This section searches for the biaxial strain in the (111) plane that gives TiN (rock salt) a density of 5.35 g/cm³, within 0.01 g/cm³, using PBEsol in VASP. Calculations are available only at the following settings: 0, +0.8, +1.6 and +2.4 %.

Our first setting is +0.8 %. The result is 5.47 g/cm³.

The current value is too high. Since stretching a crystal usually lowers its density, the next setting has to lie on the side that corrects this, which is +1.6 %. It gives 5.41 g/cm³.

A linear estimate based on the last two runs points to about +2.40 %. At +2.4 %, the closest setting available, we obtain 5.35 g/cm³.

The result is within the tolerance, which ends the search.

Here is the full list of runs, kept in the same order as they were made.

```
strain (%),density (g/cm³)
0.8,5.47
1.6,5.41
2.4,5.35
```